This entry seeks, among 10 crystals of space group Imm2, one with a minimum direct gap of 2.04 eV, within 0.04 eV. The minimum direct gap is calculated for one candidate at a time with rSCAN in GPAW. All structures were first relaxed with r2SCAN. Each candidate's mean atomic mass, known beforehand, is given in the following table.

| candidate | mean atomic mass (u) |
|---|---|
| YScGaN3 | 40.9 |
| In5As3P2 | 86.1 |
| CsRbPdBr5F | 82.6 |
| Al5As3P2 | 42.2 |
| In2BAsP2 | 62.9 |
| Al2GaAsP2 | 43.4 |
| Ga5As3P2 | 63.5 |
| Al2InAsP2 | 50.9 |
| AlIn2AsP2 | 65.6 |
| YScInN3 | 48.5 |

Among crystals of space group Imm2, a higher mean atomic mass has mostly gone with a smaller minimum direct gap in earlier results, and the search uses this to choose.

A first calculation, for CsRbPdBr5F, yields 1.02 eV. The value is below the target. A candidate with a lower mean atomic mass, Al2InAsP2 at 50.9 u, gives 1.53 eV. Since the result falls short of the target, YScGaN3 follows, its mean atomic mass being lower at 40.9 u. The result is 2.03 eV. This is the crystal the search was looking for, found after three runs.